**Finding the biaxial strain in the (11-20) plane that gives Ge3N4 (P6_3/m) a desired band gap**

For Ge3N4 (P6_3/m), the biaxial strain in the (11-20) plane is sought at which its band gap comes to 3.645 eV, within 0.040 eV, by means of HSE06 calculations performed with VASP 6.6.1. Calculations are available only at 0, +1, +2 and +3 %, so the answer can be given only in terms of these settings.

The first run, at 0 %, gives 3.837 eV. The opening run used a setting at the limit of the range, and its value turned out to be too high. This left only one side of the range open, so the search moved on to +1 %, where the value was 3.710 eV. The last step went in the right direction but not far enough, so the next run is made further on, at +3 %, giving 3.320 eV. Because the results at +1 % and +3 % lie on either side of the target, +2 %, a setting between the two, is chosen next, and it gives 3.525 eV. Since the target of 3.645 eV falls between the results at +1 % and +2 %, two adjacent settings, and neither is within the tolerance, the search concludes without a match. The nearer of the two is +1 %, which gave 3.710 eV, and a linear interpolation suggests that the target would be reached near +1.4 %.